For TiWN (P31m) we are looking for the biaxial strain in the (0001) plane that gives a strain normal to the plane of -0.817 %, with a tolerance of 0.200 %. The calculations use PBE in VASP. Keep in mind that runs are possible only at -2.4, -1.2, +1.2 and +2.4 %, and at no other setting.

At +2.4 %, our first calculation comes out at -1.815 %.

Here the physics tells us where to go: a crystal that is stretched in a plane usually gets thinner across it. Our value is too low, so we step to -1.2 % and get 1.064 %.

From the last two runs, a linear estimate says about +1.2 %. We go to +1.2 %, as close as we can get, and the result is -0.943 %.

This is close enough to -0.817 %, and we can stop after three runs.

Here are all the runs described above, in the order they were made.

| strain (%) | normal strain (%) |
|---|---|
| 2.4 | -1.815 |
| -1.2 | 1.064 |
| 1.2 | -0.943 |